### Target elastic constant C44 of MoC (WC type) and the corresponding pressure

The task is to find the pressure at which the elastic constant C44 of MoC (WC type) reaches 232.64 GPa, to within 1.00 GPa. Calculations with PET-OMAD-S in UPET are used to answer it. The settings that can be calculated are 0, 2.5, 5 and 10 GPa. Values in between cannot be run.

Starting at 0 GPa, the value obtained is 210.65 GPa. The initial run was made at a limit of the range, and its value is below the target. With only one side left to explore, the next run is 2.5 GPa. The result is 216.05 GPa. Drawing a straight line through the two most recent results puts the target near 10.2 GPa. At 10 GPa, the closest available setting, the result is 232.53 GPa. The result is within tolerance of the target of 232.64 GPa, and the search closes here.